Let us find the biaxial strain in the (11-20) plane at which NaS (P6_3/mmc) reaches a mean nearest-neighbour distance of 2.545 Å, to within 0.002 Å. We try settings one at a time, calculating each with CP2K at the PBE+D3 level. The available settings are limited to -3, -1.5, 0 and +3 %.

The first run, at 0 %, gives 2.534 Å. So far the result is too low. Here it helps that stretching a crystal usually moves its atoms apart. Following that, we move to +3 %, which gives 2.546 Å. That is close enough to the target of 2.545 Å, and we can stop. Interpolated between the calculated points, the exact value of 2.545 Å falls near +2.75 %.